Here I looked for the pressure that gives In5As2P3 (R3m) a density of 5.56 g/cm³, allowing a deviation of 0.02 g/cm³. All runs used PBEsol in Quantum ESPRESSO. Since the calculations can only be done at 0, 1.5, 3 and 6 GPa, the question really comes down to which of these settings gets closest.

The first run, at 0 GPa, gives 5.13 g/cm³. The current result is too low, and pressure raises the density. Putting those two together, the next setting to try was 3 GPa. It gave 5.36 g/cm³.

A linear estimate from the last two runs suggests 5.6 GPa. I ran the nearest available setting, 6 GPa, and got 5.56 g/cm³. This is close enough to the target of 5.56 g/cm³, and the search ends after three runs.